Finding the biaxial strain in the (0001) plane that gives ZnS (P6_3mc) a target density

The goal is a density of 3.93 g/cm³, within 0.01 g/cm³, for ZnS (P6_3mc), and the setting we vary is the biaxial strain in the (0001) plane. All runs use SevenNet-0 in SevenNet. The calculations can only be carried out at 0, +1.2, +2.4 and +3.6 %, so the answer has to come from among these settings.

The search begins at +2.4 %, where the value is 3.87 g/cm³. Our current value is too low. Physics points the way here: stretching a crystal usually lowers its density. Following that, we moved to 0 % and obtained 3.99 g/cm³.

Drawing a straight line through the last two results puts the target near +1.2 %, so we run at +1.2 %, the closest setting available, and get 3.93 g/cm³. The result is within the tolerance, which completes the search after three runs.

The table below lists every run described above, in the order they were carried out.

```
strain (%)  density (g/cm³)
2.4                    3.87
0                      3.99
1.2                    3.93
```